## Which of the crystals of space group R-3m that contain sulfur has the wanted elastic constant C13

The task is to find, among 10 crystals of space group R-3m that contain sulfur, one whose elastic constant C13 is 39.1 GPa to within 1.0 GPa. Each candidate is calculated separately with PBE in CP2K 2026.2. The formation energy of the candidates, from earlier calculations, is as follows.

| candidate | formation energy (eV/atom) |
|---|---|
| Pb7Se3S4 | -0.5608 |
| HgPbS2 | -0.2393 |
| Ni3SnPbS2 | -0.3281 |
| LiSbS2 | -0.6663 |
| LiGaS2 | -0.9037 |
| Sn3PbS4 | -0.4445 |
| NaSbS2 | -0.6517 |
| LiScS2 | -1.8296 |
| Ta2CS | -0.7496 |
| KAsS2 | -0.5708 |

For crystals of space group R-3m that contain sulfur, earlier results show that formation energy and elastic constant C13 mostly rise together: a higher formation energy usually means a higher elastic constant C13. The choice follows from this. First, Ni3SnPbS2 is calculated. The result is 45.0 GPa. The result is above the target. We therefore turn to a crystal with a lower formation energy, namely Sn3PbS4 (-0.4445 eV/atom), and obtain 39.2 GPa. The search is therefore complete after two runs, and this crystal is the answer.